Goal: a density of 5.34 g/cm³ (within 0.01 g/cm³) for ZrTi3Si3Ge (Pm), reached by changing the biaxial strain in the (010) plane. Calculations were done with PBEsol in VASP 6.6.1. The possible settings were -1.5, -0.75, 0, +0.75 and +1.5 %, and runs were restricted to these.

Starting at 0 %, we obtained 5.24 g/cm³.
Because stretching a crystal usually lowers its density and the last result was too low, the next setting followed directly: −1.5 %. Its run gave 5.34 g/cm³.
It lay within the tolerance, and the search stopped there.